# Dependence of the volume per atom of GaP (zinc blende) on biaxial strain in the (111) plane

For GaP (zinc blende), the biaxial strain in the (111) plane is sought that gives a volume per atom of 19.5 Å³, with a tolerance of 0.1 Å³. All runs use PBEsol in VASP. Calculations can be carried out at the following settings only: -3, -2, -1 and 0 %.

An initial run at 0 % returns 20.1 Å³. The current result is too high. It is known that stretching a crystal usually gives it more volume, so the search moves to -2 %, where the value is 19.5 Å³. This is within the tolerance, and the search ends.